### Identification of a crystal of prescribed bulk modulus among crystals of space group Pm that contain tin

A bulk modulus of 70.89 GPa, within 5.00 GPa, was sought among 11 crystals of space group Pm that contain tin by calculating one candidate at a time with MACE-MPA-0 in MACE.

The candidates are listed below together with their mean nearest-neighbour distance, as determined in earlier calculations.

```
candidate    mean nearest-neighbour distance (Å)
SiGe4SnN8                                 1.8317
Ag2AuSn                                   2.9681
CdSnH2O4                                  1.4379
Si2SnPbO8                                 1.8907
Zn2CdSnO4                                 2.0615
Si5SnN8                                   1.7585
Si2GeSnO8                                 1.8543
SiGeSn2                                   2.5471
Ni3CuAg2Sn2                               2.6092
Si3Sn3N8                                  1.8226
CuSnO2                                    2.0465
```

For crystals of space group Pm that contain tin, earlier results indicate that the bulk modulus is mostly lower where the mean nearest-neighbour distance is larger. This was taken into account when the candidates were chosen. The calculation for SiGeSn2, taken first, gave 51.87 GPa. This result is too low, so a candidate with a smaller mean nearest-neighbour distance was taken next: Zn2CdSnO4, with a mean nearest-neighbour distance of 2.0615 Å. It gave 68.21 GPa. With this, the sought crystal was found after two runs in total.